# Tuning the uniaxial stress of WMo (Imma) by strain along [010] under uniaxial stress

The aim is to find the strain along [010] under uniaxial stress at which the uniaxial stress of WMo (Imma) reaches 4.37 GPa, within 0.90 GPa. This is determined by a series of PBEsol calculations in CP2K 2026.2. Within this study, a crystal can be evaluated at -2.4, -1.2, +1.2 and +2.4 % only.

The first run, at -2.4 %, gives -8.97 GPa.

So far the value is too low. It is known that more stretching needs more tensile stress. The search therefore moves to +1.2 %, and the result is 4.37 GPa.

The result lies within the tolerance, so the search is concluded.